The task here is to find, among 13 crystals of space group Cmc2_1, a crystal whose effective hole mass is 2.1 mₑ within 0.1 mₑ. Each candidate is calculated in turn with PBE in VASP 6.6.1. The following table gives the band gap for each candidate. All values come from earlier calculations.

| candidate | band gap (eV) |
|---|---|
| ZnGeO2 | 1.30 |
| Zn2CdSe3 | 0.91 |
| Li4SnS3O | 1.75 |
| HfGeTe4 | 0.43 |
| SiAs2O5 | 3.07 |
| Zn3Te2Se | 0.95 |
| Al3AsN2 | 1.92 |
| TaBiO4 | 2.50 |
| Zn2CdTe3 | 0.90 |
| Zn2CdS3 | 1.66 |
| Sr2YInTe5 | 0.85 |
| SiSb2O5 | 2.60 |
| Ti3N2O3 | 1.78 |

Earlier results for crystals of space group Cmc2_1 show that those with a larger band gap mostly have a larger effective hole mass. We use this to guide the choice among the candidates.

Starting with SiAs2O5, we obtain an effective hole mass of 2.6 mₑ. Since the value is too high, we choose TaBiO4, which has a smaller band gap of 2.50 eV. The calculation yields 1.4 mₑ. The linear estimate from the last two results is a band gap of about 2.83 eV. Among the remaining crystals, SiSb2O5, with 2.60 eV, is nearest, and its value is 2.1 mₑ. Since the result falls within the tolerance, the search ends with this crystal.